For AlGa2InAs4 (P-4m2), the strain along [100] under uniaxial stress giving a density of 4.913 g/cm³, within 0.005 g/cm³, was sought. The runs used PW91 in VASP 6.6.1. Runs were available for -3.6, -2.4, -1.2 and 0 %, and only for these.

The run at 0 % came first and yielded 4.816 g/cm³. The value so far was too low. Because stretching a crystal usually lowers its density, the next run used -2.4 %, which gave 4.879 g/cm³. From the last two runs, a linear estimate placed the target near -3.7 %. Since -3.6 % was the closest available setting, it was used, giving 4.911 g/cm³. With this the target of 4.913 g/cm³ was met within the tolerance, and the search stopped.